Search over biaxial strain in the (0001) plane for a target Fermi velocity of RuMo (WC type)

Runs with PBE in CP2K 2026.2 were carried out on RuMo (WC type) to find the biaxial strain in the (0001) plane that gives a Fermi velocity of 4.944 ×10⁵ m/s, within 0.050 ×10⁵ m/s. For this question, results can be obtained at -3.6, -2.4, -1.2 and 0 % only.

A first run was made at -2.4 %, giving 5.597 ×10⁵ m/s. The result is too high. Since one run does not show which way to go, a second run was made at -1.2 %, giving 5.276 ×10⁵ m/s.

Drawing a straight line through the last two results gives about 0.0 % for the target. At 0 %, the nearest setting available, 4.948 ×10⁵ m/s was found. This agrees with the target of 4.944 ×10⁵ m/s within the tolerance. The search is therefore completed, after three runs.